Among 11 films that contain gallium, we look for an ionisation energy of 5.23 eV, within 0.02 eV. One candidate at a time, PBEsol calculations in SIESTA give the ionisation energy. The crystal structures used here are relaxed beforehand with r2SCAN. The table below lists the band gap of each candidate from earlier calculations.

| candidate | crystal structure | film | band gap (eV) |
|---|---|---|---|
| AlGaInAs3(11-20) | P3m1 | 6.2 Å | 0.44 |
| AlGa2N3(100) | Cmc2_1 | 4.7 Å | 1.49 |
| Al3GaBiAs3(11-20) | R3m | 8.3 Å | 0.81 |
| AlGaAsP(010) | Cm | 17.7 Å | 0.96 |
| AlGaIn2P4(010) | Cm | 4.0 Å | 1.97 |
| AlGa2As3(010) | Imm2 | 18.1 Å | 0.90 |
| AlGa3InP5(11-20) | R3m | 7.8 Å | 1.26 |
| Ga3AlAs4(11-20) | P3m1 | 4.0 Å | 1.89 |
| Ga2PN(11-20) | P3m1 | 7.0 Å | 1.13 |
| AlGaIn4N6(010) | Cm | 15.3 Å | 0.71 |
| MgScGaO4(11-20) | R3m | 6.6 Å | 3.30 |

Earlier results for films that contain gallium suggest a rule of thumb. If the band gap is larger, the ionisation energy is mostly higher as well, and this steers the search.

First comes Al3GaBiAs3(11-20), with a result of 4.73 eV. Since the value is too low, we try Ga3AlAs4(11-20), which has a larger band gap (1.89 eV). It gives 5.53 eV. From the last two points, a straight line gave about 1.49 eV for the band gap at the target. AlGa2N3(100), with 1.49 eV, was nearest among those left and gave 5.44 eV. Since the value is too high, we try AlGaAsP(010), which has a smaller band gap (0.96 eV). It gives 5.17 eV. Fitting a straight line to the last two results gives about 1.08 eV for the band gap. The closest candidate left is Ga2PN(11-20) (1.13 eV), which yields 5.22 eV. That makes this crystal the one we want, and we stop here.